We want to find the biaxial strain in the (001) plane at which Ba2TiSnO6 (P4/mmm) has a mean nearest-neighbour distance of 2.177 Å, within 0.001 Å. The runs are done with PET-OMAD-S, using UPET. The calculations are limited to a fixed set of settings, namely 0, +1, +2 and +3 %, and no values in between are available.

A first run at 0 % yields 2.161 Å.

The value so far is too low. Since stretching a crystal usually moves its atoms apart, the next setting should lie on the side this indicates, and so we take +2 %, which gives 2.177 Å.

The result is close enough to the target of 2.177 Å, and no further runs are needed.